Matching a required ionisation energy within a set of films that contain indium

This record addresses the following question: which of 11 films that contain indium has an ionisation energy of 4.563 eV, within 0.060 eV? The ionisation energy is calculated for one candidate at a time with PBE+D3 in SIESTA 5.4.2. All calculations start from structures previously relaxed with PBEsol. Values of band gap from earlier calculations are available for all candidates and are shown here.

<table>
<tr><th>candidate</th><th>crystal structure</th><th>film</th><th>band gap (eV)</th></tr>
<tr><td>GaInP2(11-20)</td><td>P3m1</td><td>6.0 Å</td><td>1.10</td></tr>
<tr><td>AlGaInN3(001)</td><td>P2_1</td><td>4.9 Å</td><td>1.39</td></tr>
<tr><td>In5Sb2P3(100)</td><td>I-4m2</td><td>4.3 Å</td><td>1.12</td></tr>
<tr><td>Ga2InSb2P(010)</td><td>Imm2</td><td>4.3 Å</td><td>0.32</td></tr>
<tr><td>Al2GaInSb4(010)</td><td>Cm</td><td>11.0 Å</td><td>0.58</td></tr>
<tr><td>AlInO3(11-20)</td><td>R3c</td><td>5.2 Å</td><td>1.70</td></tr>
<tr><td>GaIn3P4(11-20)</td><td>R3m</td><td>10.2 Å</td><td>1.09</td></tr>
<tr><td>AlInCdO4(11-20)</td><td>R3m</td><td>6.6 Å</td><td>1.35</td></tr>
<tr><td>Ga5InP6(010)</td><td>Cm</td><td>17.5 Å</td><td>1.03</td></tr>
<tr><td>Al2In3As5(100)</td><td>Imm2</td><td>8.4 Å</td><td>1.25</td></tr>
<tr><td>GaIn2As3(11-20)</td><td>P3m1</td><td>8.4 Å</td><td>1.11</td></tr>
</table>

Earlier results for films that contain indium show that those with a larger band gap mostly have a higher ionisation energy. This guides the choice of the next candidate.

Al2In3As5(100) is taken first. Its ionisation energy comes out as 5.057 eV. To bring the result down, a crystal with a smaller band gap is chosen, namely GaIn3P4(11-20) at 1.09 eV, and it yields 5.068 eV. For GaIn3P4(11-20), the value departed from the target against expectation, which indicates that the band gap is not the only relevant factor. As the result exceeds the target, the next candidate should have a smaller band gap. Al2GaInSb4(010), with 0.58 eV, yields 4.533 eV. The search therefore ends with this crystal, having required three runs in total.